For AlN (wurtzite), I need the strain along [11-20] under uniaxial stress that brings the mean nearest-neighbour distance to 1.9080 Å, within 0.0004 Å. The runs use PBE in GPAW 26.7.0. Runs are possible at -1.5, -0.75, 0, +0.75 and +1.5 % only.

First run, at 0 %: 1.9069 Å. The value so far is too low. Since stretching a crystal usually moves its atoms apart, I moved to +1.5 %, which gave 1.9087 Å. A linear estimate gives about +0.92 %. I take +0.75 %, the nearest setting, and get 1.9078 Å. This result is within the tolerance, so no further runs are needed.